The question is which biaxial strain in the (001) plane brings the volume per atom of TiRu2W (P4/mmm) to 14.43 Å³, within 0.03 Å³. It is answered with PBE in Quantum ESPRESSO 7.5. Values are available at -4.5, -3, -1.5 and 0 %. Other settings have no entries.

The search begins at 0 %, with a result of 14.77 Å³. The current value is too high. The next setting is -1.5 %, because stretching a crystal usually gives it more volume. The result is 14.58 Å³. Drawing a straight line through the last two results puts the target near -2.7 %. The closest setting we can use is -3 %. The result is 14.43 Å³. That is within the tolerance. In total the search took three runs.